Which of the 13 films that contain aluminium has an electron affinity of 3.762 eV, to within 0.060 eV? Calculations with MS2 in GPAW answer this, taking one candidate at a time. All calculations use structures previously relaxed with PBE. Values of band gap for the candidates, from earlier calculations:

| candidate | crystal structure | film | band gap (eV) |
|---|---|---|---|
| NaAlGe(100) | P4/nmm | 4.2 Å | 0.37 |
| AlGaPN(11-20) | R3m | 7.1 Å | 1.27 |
| AlP(10-10) | wurtzite | 10.1 Å | 2.22 |
| AlGaInP3(010) | Cm | 6.0 Å | 0.85 |
| AlGa3As2P2(010) | Cm | 9.9 Å | 1.10 |
| AlB2P3(11-20) | P3m1 | 8.5 Å | 0.80 |
| Al2GaAs2P(010) | Cm | 6.0 Å | 0.59 |
| GaAlAs2(11-20) | R3m | 8.1 Å | 1.34 |
| AlGa2SbAs2(100) | I-4m2 | 4.2 Å | 1.19 |
| Al2O3(11-20) | R-3 | 9.7 Å | 4.02 |
| AlGa2P3(010) | Imm2 | 5.8 Å | 0.61 |
| Al2GaP3(11-20) | P3m1 | 7.8 Å | 1.71 |
| AlAs(11-20) | wurtzite | 16.2 Å | 1.86 |

For films that contain aluminium, earlier results indicate that the electron affinity is mostly smaller where the band gap is larger. The search uses this as a guide.

Run 1: AlGa2P3(010), 5.159 eV. Since the value lies above the target, AlP(10-10) is chosen for its larger band gap of 2.22 eV. It yields 3.760 eV. With this result the crystal matches the target of 3.762 eV within the tolerance, and the search stops.